Runs with PBEsol in Quantum ESPRESSO are used to locate the shear strain between [001] and [010] at which the mean nearest-neighbour distance of Cs2SnI3Br3 (Fmm2) equals 2.9999 Å, within 0.0006 Å. Runs can be set up at 0, +1.5, +3 and +4.5 %. Intermediate settings are not possible.

Starting at 0 %, the result is 3.0011 Å.

The starting setting was the end of the available range, and its value was too high. The search can move in one direction only. Next: +3 %, giving 2.9947 Å.

The results at 0 % and +3 % enclose the target. At +1.5 %, in between, the value is 2.9983 Å.

Between 0 % and +1.5 % there is no further setting, and the target 2.9999 Å lies between their results without either being within tolerance. Nearest result: 3.0011 Å, from 0 %. Estimated crossing by straight line: about +0.6 %.

For reference, the full sequence of runs is tabulated below.

| strain (%) | mean nearest-neighbour distance (Å) |
|---|---|
| 0 | 3.0011 |
| 3 | 2.9947 |
| 1.5 | 2.9983 |